Among 8 crystals of space group P-43m that contain selenium, the search is for a crystal with a band gap of 0.9 eV, allowing 0.1 eV. Each candidate's band gap is computed in turn with PBE in CP2K 2026.2.

Previous calculations have established the formation energy of all the candidates, which are summarised in the table below.

```
candidate  formation energy (eV/atom)
Na3YZnSe4                      -0.964
Rb4MoSe4                       -0.818
Zn4Se3S                        -0.765
Na3CaYSe4                      -1.261
Zn3CdSe4                       -0.671
NbAu3Se4                       -0.356
Na3YMgSe4                      -1.116
Na3SrYSe4                      -1.248
```

In crystals of space group P-43m that contain selenium, as earlier calculations show, a higher formation energy mostly coincides with a smaller band gap. The search takes this tendency as its guide. The search starts with Na3SrYSe4, which gives 2.3 eV. Too high, then. Moving to a higher formation energy leads to Zn3CdSe4 (-0.671 eV/atom), for which the calculation returns 0.9 eV. That matches the target of 0.9 eV, so this crystal is the one being looked for.